The task is to identify, among 16 crystals of space group P6_3/mmc, a crystal whose mean nearest-neighbour distance equals 2.428 Å within 0.020 Å. Calculations are performed with LAK in VASP 6.6.1 for one candidate at a time.

For every candidate the mean atomic mass is known in advance, and it is given in the table below.

| candidate | mean atomic mass (u) |
|---|---|
| TiAlMo2C2 | 48.5 |
| ScN | 29.5 |
| Nb2PC | 57.2 |
| Ni2Si | 48.5 |
| TiTa2AlC2 | 76.8 |
| TaC | 96.5 |
| AlC | 19.5 |
| PdSb | 114.1 |
| VC | 31.5 |
| Ti3GeC2 | 40.0 |
| NbC | 52.5 |
| Cu3Ir | 95.7 |
| Nb2InC | 78.2 |
| LuGaO3 | 58.5 |
| Ta2InC | 122.2 |
| MgBrF | 41.1 |

Since earlier results for crystals of space group P6_3/mmc show a larger mean nearest-neighbour distance mostly accompanying a higher mean atomic mass, this relation serves as a guide in the search.

1. As the first candidate we take NbC. Its mean nearest-neighbour distance comes out at 2.165 Å.
2. The result is below the target, so we continue with Cu3Ir, a candidate with a higher mean atomic mass (95.7 u), and obtain 2.623 Å.
3. The straight line through the last two results hits the target near 77.3 u in mean atomic mass. Of the crystals left, TiTa2AlC2 is nearest, with 76.8 u. It comes out at 2.290 Å.
4. From the last two results on a straight line, the target lies at about 84.6 u in mean atomic mass. The run on Nb2InC (78.2 u) gives 2.428 Å.

The crystal therefore matches the target within the tolerance and is the one the search was looking for.